Among 8 crystals that contain nickel, the task is to find one with a Debye temperature of 440.08 K, within 9.00 K. The Debye temperature is calculated with PBE in VASP 6.6.1, one candidate at a time.

Each candidate's mean atomic mass is already available and is shown in the table below.

| candidate | mean atomic mass (u) |
|---|---|
| NiCuIrRu (Pmm2) | 103.88 |
| NiAg3 (Cmmm) | 95.58 |
| NiB (CsCl type) | 34.75 |
| AlNiCu2 (P3m1) | 53.19 |
| Al3Ni (Cu3Au type) | 34.91 |
| CoNiB2 (Amm2) | 34.81 |
| NbNi3 (Cu3Au type) | 67.25 |
| FeCoNi2 (Pmm2) | 58.04 |

The selection is guided by a trend seen in earlier results for crystals that contain nickel: a higher mean atomic mass mostly comes with a lower Debye temperature. Starting with NiAg3, the calculated Debye temperature is 250.09 K. That is too low. A candidate with a lower mean atomic mass is needed, so FeCoNi2 (58.04 u) comes next and gives 453.99 K. A linear estimate from the last two results places the target near a mean atomic mass of 60.60 u. The closest remaining candidate is NbNi3 (67.25 u), which gives 278.87 K. Summary of the search: no match was found. The mean atomic mass of the wanted crystal is expected to lie between 58.04 u and 67.25 u, based on the values obtained so far and the selection rule. The untried candidates all fall outside this range. The closest computed value is 453.99 K, for FeCoNi2.